**Finding the biaxial strain in the (001) plane that gives Mn6GaInC2 (P4/mmm) the wanted mean nearest-neighbour distance**

The question here is what biaxial strain in the (001) plane brings the mean nearest-neighbour distance of Mn6GaInC2 (P4/mmm) to 2.0738 Å, to within 0.0030 Å. Calculations with PBE in GPAW answer it. For this check, the available settings are -3, -1.5, 0, +1.5 and +3 %, so the answer has to come from one of those.

The first calculation, at 0 %, gives 2.0918 Å. The value so far is too high. Since stretching a crystal usually moves its atoms apart, the next run goes to -1.5 %, which gives 2.0727 Å. Close enough to the target of 2.0738 Å. Done after two runs. For exactly 2.0738 Å, interpolation between the runs gives roughly -1.41 %.